## Screening crystals of space group Cm that contain sulfur for a chosen mean nearest-neighbour distance

The search covers 11 crystals of space group Cm that contain sulfur, looking for a mean nearest-neighbour distance of 2.34 Å within 0.02 Å, and each candidate is calculated individually with SevenNet-0 in SevenNet 0.13.0.

The mean atomic mass, known beforehand for all candidates, is given in the table below.

| candidate | mean atomic mass (u) |
|---|---|
| Zn3HgS4 | 65.62 |
| Ge2Sb2Te3S2 | 92.86 |
| AlGaW2S8 | 60.07 |
| Ga2Se2S | 65.89 |
| CuAg2C3S3N3 | 37.79 |
| Hf2Sn2SeS7 | 74.82 |
| Na3Y3Se5S | 63.55 |
| Cd5Se2S3 | 81.62 |
| Hf4Se3S5 | 92.60 |
| Cd7Te4Se2S | 106.23 |
| Cd7HgS8 | 77.75 |

Among crystals of space group Cm that contain sulfur, earlier results indicate that a higher mean atomic mass usually goes with a larger mean nearest-neighbour distance. That trend is used to guide the search. Starting with Na3Y3Se5S, the calculation gives 2.87 Å. That is too high, so the next candidate should have a mean atomic mass that is lower: CuAg2C3S3N3, with 37.79 u. It gives 1.53 Å. A linear estimate from the last two results points to a mean atomic mass of roughly 53.36 u. The nearest remaining crystal is AlGaW2S8 (60.07 u), and its result is 2.33 Å. Since this meets the target value 2.34 Å, the search is finished.